# Search among crystals of space group Pnma for a given band gap

This search looked for a crystal among 11 crystals of space group Pnma whose band gap came to 3.414 eV within 0.200 eV, calculating each candidate in turn with PBEsol in Quantum ESPRESSO 7.5. The crystal structures had been relaxed beforehand with PBE.

The mean atomic mass was already known for every candidate, as listed below.

```
candidate  mean atomic mass (u)
ZrAs2                      80.4
PbZrO3                     69.3
NiSi                       43.4
LiNbGeO5                   31.6
LaScO3                     46.4
PbCO3                      53.4
Li2HIO                     31.6
Sr2WO5                     54.9
ZrO2                       41.1
PtSi                      111.6
HfPdSi                    104.3
```

For crystals of space group Pnma, earlier results showed that the band gap was mostly smaller where the mean atomic mass was higher. The search made use of this.

1. Calculation began with ZrO2, whose band gap came out at 4.185 eV.
2. A result that high called for a higher mean atomic mass. The next candidate, PbCO3, with a mean atomic mass of 53.4 u, gave 3.263 eV.

This was the crystal that had been looked for, and the search ended.